Question: at which pressure does the density of SnAs (rock salt) come to 6.825 g/cm³, within 0.020 g/cm³? I answer it with r2SCAN calculations in GPAW. Only 0, 1, 2, 3 and 4 GPa can be computed, so I stay with those.

I begin with 0 GPa and get 6.790 g/cm³.
The value so far is too low. Since pressure raises the density, I moved to 1 GPa, which gave 6.880 g/cm³.
No setting meets the tolerance. The target lies between the results of 0 GPa and 1 GPa, but neither is close enough. The closer one is 0 GPa, with 6.790 g/cm³. A straight line between the two results reaches 6.825 g/cm³ at about 0.4 GPa.